For ZrTi3O8 (P2), the strain along [001] under uniaxial stress giving a uniaxial stress of -3.554 GPa (within 0.400 GPa) is determined by a series of PBEsol runs in the unnamed plane-wave code. No settings other than -1.6, -0.8, +0.8 and +1.6 % were considered in the runs.

The search is started at +1.6 %, which gives 3.835 GPa. It is known that more stretching needs more tensile stress. As the current value is too high, +0.8 % is run next and gives 1.914 GPa. From the last two runs, a straight line suggests about -1.48 %. The closest setting available is -1.6 %, which yields -3.810 GPa. The target of -3.554 GPa is met within the tolerance, and the search is stopped.